## Finding the share of Hg replaced by Pb that gives HgS (zinc blende) a chosen density

We look for the share of Hg replaced by Pb that brings the density of HgS (zinc blende) to 7.6 g/cm³, within 0.1 g/cm³, using PBEsol calculations in the unnamed code. Runs are possible only at the following settings: 0, 25, 50, 75 and 100 %.

The first run, at 25 %, gives 7.1 g/cm³.

Too low. With one run the direction is unknown, so a second run is made at 0 %. It gives 7.6 g/cm³. That is within the tolerance. The search stops here, after two runs.